Using MACE-MPA-0 in MACE 0.3.16, we look for the biaxial strain in its plane that brings the mean nearest-neighbour distance of PtSeS (single layer) to 2.4349 Å, within 0.0020 Å. What we have to work with is a fixed set of settings, namely -3, -1.5, 0, +1.5 and +3 %.

We start at 0 %, which gives 2.4429 Å.

What we have so far is too high. Physics helps here: stretching a crystal usually moves its atoms apart. Following that, the next setting is -1.5 %, and it gives 2.4347 Å. That is close enough, and with two runs made the search is finished.